This search asks which strain along [010] under uniaxial stress gives W3MoTe4S4 (Pm) a volume per atom of 21.36 Å³, to within 0.01 Å³. Each step is an LDA calculation in SIESTA 5.4.2. We can compute the crystal only at 0, +1, +2 and +3 %.

Starting at 0 %, we get 21.21 Å³. The value so far is too low. Since stretching a crystal usually gives it more volume, the next run moves to +2 %, which gives 21.36 Å³. This result lies close enough to the target of 21.36 Å³, and the search ends after two runs.